Using PBE in VASP 6.6.1, I searched for the biaxial strain in the (0001) plane at which SrCaNCl (R3m) has a mean nearest-neighbour distance of 2.697 Å, within 0.003 Å. As for the grid, it covers 0, +1.2, +2.4 and +3.6 % and nothing in between, since no other settings could be run.

Starting at 0 %, the result is 2.647 Å.

Given that stretching a crystal usually moves its atoms apart and that the result is too low, +1.2 % is next. That run returned 2.664 Å.

A straight line through the last two runs reaches the target at about +3.5 %. The nearest available setting is +3.6 %, which gives 2.699 Å.

That is within tolerance of the target, so the search stops here.